# Locating a target value of maximum zone-centre phonon frequency without LO shift among crystals that contain phosphorus

The aim of this search is to identify, among 10 crystals that contain phosphorus, one whose maximum zone-centre phonon frequency without LO shift equals 894.90 cm⁻¹ to within 30.00 cm⁻¹. Each candidate was calculated individually with SevenNet at the SevenNet-0+D3(BJ) level.

For reference, the values of mean nearest-neighbour distance obtained in earlier calculations are summarised below for all candidates.

```
candidate,structure,mean nearest-neighbour distance (Å)
AlGaSbP,I2_12_12_1,2.44
Rb2BaMgP2O8,P-3m1,1.86
P2Se3,P2_1/c,2.31
Hg3PIO4,P2_13,1.98
Li6PIO5,F-43m,1.88
K2BaMgP2O8,P-3m1,1.84
Al3As2P,I-4m2,2.41
Al2GaIn4P7,R3m,2.43
AlInAsP,P3m1,2.43
Al5As4P,R3m,2.42
```

Previous results for crystals that contain phosphorus show a general tendency for the maximum zone-centre phonon frequency without LO shift to be lower when the mean nearest-neighbour distance is larger, and candidates were chosen with this in mind. The calculation for Al5As4P, the first candidate, gives 416.55 cm⁻¹. The result is under the target, so we moved to Hg3PIO4, a crystal with a smaller mean nearest-neighbour distance (1.98 Å). Its value is 880.87 cm⁻¹. The search thus ends with this crystal, whose value agrees with the target of 894.90 cm⁻¹ within the tolerance.